Sought: a crystal among 14 crystals that contain nitrogen whose band gap is 2.07 eV, within 0.20 eV. The band gap is obtained with PBE+D4 in CP2K 2026.2, for one candidate at a time.

Earlier calculations provide the volume per atom of every candidate. The values are shown below.

\begin{tabular}{lr}
\hline
candidate & volume per atom (Å³) \\
\hline
Li4HN (I4\_1/a) & 9.62 \\
Ca3SbN (Pm-3m) & 22.77 \\
LiNO3 (R-3c) & 9.86 \\
Ga4PN3 (Imm2) & 13.63 \\
Al3Ga4Sb3N4 (Cm) & 16.60 \\
In3SbPN (Imm2) & 24.79 \\
Al3Ga4As3N4 (Cm) & 15.22 \\
NaNO2 (Imm2) & 13.57 \\
AlInSbN (P3m1) & 21.64 \\
AlN (wurtzite) & 10.35 \\
Sr2NCl (R-3m) & 23.04 \\
B3PN2 (Amm2) & 10.92 \\
Si2N2O (Cmc2\_1) & 11.83 \\
Ga3PN2 (Amm2) & 14.29 \\
\hline
\end{tabular}

The choice was guided by earlier results for crystals that contain nitrogen, in which the band gap is mostly smaller where the volume per atom is larger. First, LiNO3 is calculated, giving a band gap of 2.96 eV. The last value lies above the target. Moving to a larger volume per atom, Si2N2O (11.83 Å³) is calculated, and 5.87 eV is obtained. Against expectation, Si2N2O gives a value further from the target. The volume per atom thus does not account for everything, and further candidates are calculated. Since the value is too high, a candidate with a larger volume per atom is chosen. Sr2NCl (23.04 Å³) gives 1.92 eV. The target of 2.07 eV is matched within the tolerance by this crystal, and the search was closed after three runs.